Calculations with HSE06@PBE in GPAW 26.7.0 are used to find, among 9 crystals that contain silver, one with a band gap of 1.6 eV within 0.1 eV. Each calculation treats a single candidate. The geometries on which these values rest were obtained by relaxation with PBE.

The following table lists the candidates together with the mean atomic mass of each, already known.

```
candidate         structure  mean atomic mass (u)
AlAgTe2               I-42d                  97.5
Ag5PS4Cl2              Amm2                  64.1
LaAgSO               P4/nmm                  73.7
RbAgGeF6               P3m1                  42.2
AgAuF4               I4/mcm                  63.5
Ag2Si2O5                 P2                  39.1
YAgSe2                 P3m1                  88.7
Ag2IBr               P4/mmm                 105.6
BaAgF3     cubic perovskite                  60.4
```

In earlier results for crystals that contain silver, the mean atomic mass and the band gap mostly move in opposite directions, a higher mean atomic mass corresponding to a smaller band gap. This trend directs the search.

For AgAuF4, the first candidate, the calculation gives 3.2 eV.

The value lies above the target. Choosing a higher mean atomic mass, the next candidate is AlAgTe2 at 97.5 u, giving 1.9 eV.

A straight line through the two latest results reaches the target at a mean atomic mass near 105.3 u. With 105.6 u, Ag2IBr is the nearest remaining candidate and gives 1.6 eV.

The crystal sought has thereby been found, after three runs in total.